Which of 12 crystals of space group Pm-3m that contain oxygen has a formation energy of −1.52 eV/atom, within 0.07 eV/atom? The formation energy is calculated with PBEsol in the unnamed code, one candidate at a time.

Each candidate's volume per atom is already known from past calculations. The table gathers them in one place.

```
candidate	volume per atom (Å³)
Sr3NiO4	15.13
Sr3GaO	26.06
BaSr3O4	17.89
SnPb3O	24.99
Ba3ZnO	30.96
La3ZrO	25.04
SrCa3O4	14.45
Lu3MgO	20.06
Ca3MgO	23.77
Ba3GaO	30.59
Y3GaO	20.01
Ca3NbO4	12.38
```

Earlier results for crystals of space group Pm-3m that contain oxygen show a pattern. Those with a larger volume per atom mostly have a higher formation energy. That helps steer the search.

We start with La3ZrO. The calculation gives −1.09 eV/atom. That is too high, so the next candidate should have a smaller volume per atom. The choice is Lu3MgO, whose volume per atom is 20.06 Å³. It gives −1.17 eV/atom. The result is too high. The next pick is Sr3NiO4, with a smaller volume per atom of 15.13 Å³. It returns −2.00 eV/atom. The last two results define a straight line. It reaches the target at a volume per atom of roughly 17.98 Å³. BaSr3O4, at 17.89 Å³, is the nearest candidate left, and it gives −2.72 eV/atom. The guide misleads here. The result for BaSr3O4 moved away from the target, showing that the volume per atom is not everything. We keep going. With the result too low, Y3GaO follows, having a larger volume per atom of 20.01 Å³. It gives −1.51 eV/atom. That result is close enough to the target of −1.52 eV/atom. The search ends with this crystal.